Which thickness of a film with (11-20) faces gives RuRe (R-3m) a work function of 4.503 eV, to within 0.009 eV? Calculations with PBEsol in GPAW are used to find out. Consider only 5.4, 6.8, 8.1 and 9.5 Å, since runs at any other setting are not possible here.

Start with 9.5 Å. The result is 4.447 eV. The first value is too low, and it was obtained at an end of the range. Only one direction is left. Setting 8.1 Å gives 4.507 eV. The value is accepted. In total, two runs were made.